At which strain along [001] under uniaxial stress does the density of Co2Ni3Cu2 (Cm) come to 9.339 g/cm³, within 0.004 g/cm³? We answered this with PBEsol calculations in the unnamed code. Only -1.6, -0.8, 0, +0.8 and +1.6 % are available as settings for the runs.

A first calculation at 0 % yields 9.385 g/cm³. The current result is too high. Because stretching a crystal usually lowers its density, the search moved to +1.6 %, which gave 9.338 g/cm³.

This lies within the tolerance, which ends the search after two runs. Interpolated between runs, 9.339 g/cm³ is reached at about +1.566 %.